The aim was to find the biaxial strain in the (0001) plane at which the in-plane stress of Ga5InN6 (P3m1) reached 2.2 GPa, within 0.4 GPa. This was done with r2SCAN+rVV10 calculations in the unnamed code. Runs could be performed only at -1, -0.5, +0.5 and +1 %.

The first run, at -0.5 %, gave -2.0 GPa. The result up to this point had been too low. As more stretching needs more tensile stress, +0.5 % lay on the side that should correct this, and it gave 2.0 GPa. This was within the tolerance, and the search ended there.